This entry seeks, among 11 crystals that contain arsenic, one with a band gap of 1.587 eV, within 0.060 eV. The band gap is calculated for one candidate at a time with rSCAN in GPAW. Relaxed structures served as input, obtained beforehand with PBEsol. Each candidate's mean atomic mass, known beforehand, is given in the following table.

| candidate | mean atomic mass (u) |
|---|---|
| Y2AsPO8 (I-4m2) | 34.3 |
| In2SbAs (P3m1) | 106.6 |
| Al4Sb3As (P-4m2) | 68.5 |
| AlGa3In2As6 (P31m) | 76.3 |
| CdSnAs2 (R-3m) | 95.2 |
| Nb2AsP (Imm2) | 72.9 |
| SrZn2As2 (P-3m1) | 73.6 |
| In4Sb2AsP (Pm) | 101.1 |
| TaAs (I4_1md) | 127.9 |
| GaIn2AsP2 (I-4m2) | 72.7 |
| Al3Ga3AsP5 (P3m1) | 43.3 |

In earlier results for crystals that contain arsenic, crystals whose mean atomic mass is higher mostly had a smaller band gap. The search follows this rule within the family.

1. The first candidate is Nb2AsP, with a band gap of 0.000 eV.
2. With the result too low, Al3Ga3AsP5 is chosen for its lower mean atomic mass of 43.3 u. It returns 1.578 eV.

This is the crystal the search was looking for, found after two runs.